A crystal with a chosen density among crystals of space group C2/m that contain oxygen

Among 11 crystals of space group C2/m that contain oxygen, one with a density of 9.2 g/cm³ is sought. The tolerance is 0.2 g/cm³. Candidates are calculated one after the other with PBEsol in GPAW.

The mean atomic mass of every candidate is already known. It is listed below.

```
candidate     mean atomic mass (u)
Nb2O5                         38.0
Ge2OF5                        32.0
HfGe3O8                       43.7
Zn2CdGeSn2O8                  48.7
Pb2OF5                        65.7
Sn2OF5                        43.6
YCu3Bi2O6                     66.1
AlRuBi2O6                     64.2
Zr3HfO8                       48.3
LaTaPb2O6                     83.0
Ti4Pb2O9F2                    46.3
```

Earlier results cover crystals of space group C2/m that contain oxygen. In them, a higher density usually accompanies a higher mean atomic mass. That trend guides which candidate comes next.

The first candidate is Nb2O5. Its density comes out at 4.6 g/cm³.

The result is below the target. So a crystal with a higher mean atomic mass comes next: LaTaPb2O6, at 83.0 u. It yields 9.0 g/cm³.

It matches the target of 9.2 g/cm³. The search stops after two runs.